Find the biaxial strain in the (001) plane that brings the mean nearest-neighbour distance of PdPtSi2 (Pmc2_1) to 2.436 Å within 0.001 Å. Calculations use PBE in VASP 6.6.1. The runs are restricted to -3, -2, -1 and 0 %, and no other settings are available.

We start at 0 % and obtain 2.447 Å.

The current result is too high. Given that stretching a crystal usually moves its atoms apart, −2 % is the sensible next choice, and it yields 2.441 Å.

A straight line through the two latest results meets the target near −3.7 %, so the next run is at −3 %: 2.435 Å.

That is close enough to the target, so we stop here.